At which pressure does the Fermi velocity of V2CO (R-3m) reach 4.433 ×10⁵ m/s, within 0.006 ×10⁵ m/s? I answer this with LDA calculations in CP2K. Runs are available at 0, 1.5, 3 and 6 GPa and at no other settings.

Run one, at 1.5 GPa: 4.466 ×10⁵ m/s. This is too high. A single run does not tell me the direction, so I add a run at 3 GPa and get 4.496 ×10⁵ m/s. Drawing a straight line through the last two results puts the target near -0.2 GPa. At 0 GPa, the nearest setting, I obtain 4.434 ×10⁵ m/s. It matches the target of 4.433 ×10⁵ m/s within the tolerance. Search complete.